# Screening crystals of the CdI2 type for a target Drude plasma energy

Here we search 8 crystals of the CdI2 type for a Drude plasma energy of 4.79 eV, allowing 0.10 eV either way. Every calculation is a PBE run in GPAW, made for one candidate before moving on. For each candidate the volume per atom has been calculated before, and the values are listed in the table.

| candidate | volume per atom (Å³) |
|---|---|
| Co2Cu | 11.324 |
| IrTe2 | 25.130 |
| TiTe2 | 27.735 |
| PdTe2 | 25.114 |
| Al2Cu | 14.818 |
| PtTe2 | 25.655 |
| Ta2C | 13.987 |
| RhTe2 | 24.736 |

We are guided by earlier results for crystals of the CdI2 type: within this group, a larger volume per atom mostly goes with a lower Drude plasma energy.

For the first candidate, PtTe2, we obtain a Drude plasma energy of 4.16 eV. Since the value is too low, we choose RhTe2, with a smaller volume per atom of 24.736 Å³, and obtain 5.04 eV. That is too high, so we turn to a crystal with a larger volume per atom: IrTe2, whose volume per atom is 25.130 Å³. It gives 4.75 eV. With this result we have found the crystal sought, and the search ends.